## Matching a required effective electron mass within sheets that contain tin

Of 12 sheets that contain tin, which reaches an effective electron mass of 0.326 mₑ, within 0.040 mₑ? Calculations with r2SCAN+rVV10 in VASP 6.6.1 answer this, one candidate at a time. Earlier calculations give the band gap for each candidate, as follows.

| candidate | form | band gap (eV) |
|---|---|---|
| SnS2 | 5 layers | 1.83 |
| SnSb2Te4 | single layer | 0.77 |
| SnBiSbTe4 | single layer | 0.86 |
| SnPbTe2 | 3 layers | 0.32 |
| PtSn2Se3S3 | single layer | 1.25 |
| SnSeS | 3 layers | 0.90 |
| SnPS3 | single layer | 1.91 |
| ZnGeSn2O4 | 2 layers | 1.38 |
| GeSnSb4Te8 | single layer | 0.61 |
| NbSn2BiO6 | 2 layers | 2.03 |
| SnSe | single layer | 1.36 |
| Ge5Sn3Se4S4 | single layer | 1.03 |

Earlier results for sheets that contain tin show that a larger band gap mostly goes with a larger effective electron mass. This guides the choice of candidates. First candidate: ZnGeSn2O4. Its effective electron mass comes out as 0.888 mₑ. The value lies above the target, so GeSnSb4Te8 is chosen for its smaller band gap, 0.61 eV. It yields 0.096 mₑ. Drawing a straight line through the two most recent results points to a band gap of roughly 0.83 eV. Among the candidates left, SnBiSbTe4 lies closest, at 0.86 eV, and its calculation returned 0.130 mₑ. The result lies below the target, so PtSn2Se3S3 is tried next, as its band gap is larger (1.25 eV). It gives 0.999 mₑ. Following a linear estimate, the target should lie at a band gap of about 0.95 eV. No remaining crystal is closer to this than SnSeS, at 0.90 eV. Its result is 0.349 mₑ. The result is within the tolerance. This crystal is the one sought, found after five runs.